We have 8 crystals that contain cadmium. We want one with an elastic constant C44 of 19.0 GPa, give or take 1.0 GPa. Each candidate is calculated separately with PET-OMat-S in UPET. First, the known values. Earlier calculations give each candidate's mean nearest-neighbour distance, as listed here.

```
candidate   structure  mean nearest-neighbour distance (Å)
ZnCdSeS          P3m1                                2.444
HgCdSe2           R3m                                2.697
K3Cd2Cl7       I4/mmm                                2.780
MgCdWGeO6          R3                                2.001
Cd2SiSnP4         I-4                                2.387
ZnCd5Se4S2       P3m1                                2.587
Mg4ZnCdO6       P-3m1                                2.157
Rb5Cd2As3      I4/mmm                                3.327
```

Among crystals that contain cadmium, earlier results link the two properties. A larger mean nearest-neighbour distance mostly comes with a lower elastic constant C44. That guides the next choice.

Take K3Cd2Cl7 first. It gives 6.5 GPa. The result is too low, so the next mean nearest-neighbour distance should be smaller. ZnCd5Se4S2 has 2.587 Å. It gives 15.5 GPa. The last two results define a straight line. That line reaches the target near a mean nearest-neighbour distance of 2.512 Å. So we take ZnCdSeS, at 2.444 Å, and get 18.9 GPa. That result falls inside the tolerance. The search ends here with this crystal, after three runs.